Finding the biaxial strain in the (001) plane that gives Nb3CN2 (Pmmn) the wanted mean nearest-neighbour distance

Problem: at which biaxial strain in the (001) plane does the mean nearest-neighbour distance of Nb3CN2 (Pmmn) reach 2.15 Å, to within 0.01 Å? We answer this with PBE calculations in VASP. Keep in mind that calculations are available only at -3, -2, -1 and 0 %, so the answer has to be one of these settings.

A first run at 0 % gives 2.20 Å. So far the result is too high. Recall that stretching a crystal usually moves its atoms apart. Following that, we try -2 % next and obtain 2.17 Å.

A straight line through the last two runs reaches the target at about -3.3 %. The nearest available setting is -3 %, which gives 2.15 Å. That is close enough to the target of 2.15 Å, and the search ends after three runs.